Which of 9 elemental crystals has an elastic constant C44 of 5.7 GPa, within 1.0 GPa? To answer this, candidates are calculated one after another using MACE-MPA-0 in MACE. The volume per atom of each candidate is known from earlier calculations and is listed below.

<table>
<tr><th>candidate</th><th>structure</th><th>volume per atom (Å³)</th></tr>
<tr><td>Mg</td><td>bcc</td><td>22.7</td></tr>
<tr><td>Li</td><td>bcc</td><td>20.2</td></tr>
<tr><td>Mn</td><td>bcc</td><td>11.0</td></tr>
<tr><td>In</td><td>fcc</td><td>27.2</td></tr>
<tr><td>Ti</td><td>bcc</td><td>17.0</td></tr>
<tr><td>Sr</td><td>bcc</td><td>54.1</td></tr>
<tr><td>Ag</td><td>hcp</td><td>18.0</td></tr>
<tr><td>Sn</td><td>Pm-3m</td><td>29.2</td></tr>
<tr><td>Sc</td><td>bcc</td><td>24.5</td></tr>
</table>

Earlier results for elemental crystals show that those with a larger volume per atom mostly have a lower elastic constant C44, and this guides the choice of candidates.

Starting with Ag gives an elastic constant C44 of 23.4 GPa.

Since the result is above the target, Sc is chosen next for its larger volume per atom of 24.5 Å³. Its result is 19.3 GPa.

This is too high, so a crystal with a larger volume per atom comes next: Sn, whose volume per atom is 29.2 Å³. It gives 6.0 GPa.

This crystal is therefore the one being looked for.